Goal: a Young's modulus of 421.36 GPa, within 10.00 GPa, among 13 crystals of space group Pmm2. Candidates are calculated singly with MACE-MPA-0 in MACE 0.3.16. Earlier calculations give the volume per atom of each candidate:

| candidate | volume per atom (Å³) |
|---|---|
| Ag5PdSn2 | 18.89 |
| V2W2CN3 | 9.53 |
| Fe5Ni4AgPt2 | 12.86 |
| AlGaSbAs | 26.54 |
| Rh5Re3 | 14.31 |
| Co2PdRuSi8 | 14.24 |
| Al2CuAg | 15.09 |
| BaSrHf2O6 | 14.52 |
| MgZnHg2Te4 | 34.60 |
| MnCoPdPt | 14.19 |
| MnFeCoNi5 | 11.32 |
| AlBSbAs | 20.41 |
| Fe3Co2Ni7 | 11.19 |

For crystals of space group Pmm2, earlier results link volume per atom and Young's modulus: where the volume per atom is larger, the Young's modulus is mostly lower. This trend guides the choice.

The calculation for AlGaSbAs, the first candidate, gives 72.40 GPa. The result is too low. With a smaller volume per atom of 9.53 Å³, V2W2CN3 is next and gives 425.18 GPa. This crystal is the one sought, and the search ends.